We look for the strain along [010] under uniaxial stress at which SiGe (Cm) has a mean nearest-neighbour distance of 2.3842 Å. A deviation of up to 0.0002 Å is accepted. Each run is a PBEsol calculation with GPAW 26.7.0. Runs are only possible at -2.4, -1.2, 0, +1.2 and +2.4 %.

The search begins at 0 %, with a result of 2.3827 Å. The search stands at a value that is too low. It is known that stretching a crystal usually moves its atoms apart. Following that, the next setting is +2.4 %. It gives 2.3848 Å. A straight line through the last two points hits the target near +1.7 %. Running at +1.2 %, the closest setting, gives 2.3843 Å. At +1.2 %, the result of 2.3843 Å is close enough to 2.3842 Å. We stop here after three runs.